We want a density of 3.44 g/cm³ for Ca6As2Br3Cl3 (P-4m2), within 0.03 g/cm³. The setting to change is the share of Cl replaced by I. All runs are PBEsol calculations in Quantum ESPRESSO. The available settings are 0, 33.3, 66.7 and 100 %. Runs at any other setting are not possible.

The first run, at 100 %, gives 3.88 g/cm³. The first run used the setting at one end of the range, and its result was too high. Only settings on one side remain. The next run uses 33.3 % and gives 3.42 g/cm³. It is within the tolerance. So two runs were enough to reach the target.